The aim is to find the pressure at which NbMoSeS3 (P3m1) has a density of 5.938 g/cm³, to within 0.020 g/cm³. Calculations use PBE+D3(BJ) in GPAW. Calculations can be done at 0, 1.5, 3, 4.5 and 6 GPa only.

At 3 GPa, the first run gives 5.725 g/cm³. So far the value is too low. We know that pressure raises the density. The search therefore moves to 6 GPa and obtains 5.931 g/cm³. This value is within the tolerance of the target. The search took two runs in total.